Calculations with PBE0 in VASP are run on 10 crystals of two elements in turn. The aim is a minimum direct gap of 1.21 eV. The tolerance is 0.20 eV.

For each candidate, the volume per atom is already known from earlier calculations. The table shows these values.

| candidate | volume per atom (Å³) |
|---|---|
| BeO (rock salt) | 5.9 |
| GaSb (zinc blende) | 28.8 |
| ZnS (wurtzite) | 19.9 |
| InAs (wurtzite) | 28.3 |
| CdS (wurtzite) | 25.5 |
| Si3N4 (P6_3/m) | 10.3 |
| InN (wurtzite) | 15.5 |
| CdTe (P6_422) | 31.2 |
| BP (zinc blende) | 11.5 |
| BaO (rock salt) | 21.1 |

Among crystals of two elements, a larger volume per atom mostly goes with a smaller minimum direct gap. The search uses this to choose the next candidate.

ZnS is calculated first. It gives 4.04 eV. The value exceeds the target. A crystal with a larger volume per atom is chosen next: InAs, at 28.3 Å³. It gives 1.10 eV. The target of 1.21 eV is met by this crystal. The search stops after two runs.